### Picking one of the crystals that contain oxygen by its band gap

Which of 10 crystals that contain oxygen reaches a band gap of 2.92 eV, within 0.10 eV? We compute candidates one by one using LDA in GPAW.

Earlier calculations supply the formation energy of the candidates. They appear in the following table.

```
candidate         structure  formation energy (eV/atom)
SrAu2SnO4             P-3m1                      -1.243
BaCO3                  C2/m                      -2.518
CaSnO3     cubic perovskite                      -2.448
HfTiPb2O6              Pmm2                      -2.715
ScTaSn2O6             Fm-3m                      -2.563
YVO4               I4_1/amd                      -3.382
TiSi2O6                C222                      -3.074
ZrGe2SnO6             Fm-3m                      -1.869
LuNbO4             I4_1/amd                      -3.391
B6O                    R-3m                      -0.801
```

Among crystals that contain oxygen, a higher formation energy mostly goes with a smaller band gap, according to earlier results. The search uses this to pick candidates. Starting candidate ScTaSn2O6. Result: 1.79 eV. Below target, so a lower formation energy is next: YVO4 (-3.382 eV/atom) gives 2.96 eV. This crystal is the one the search looks for, so it stops here.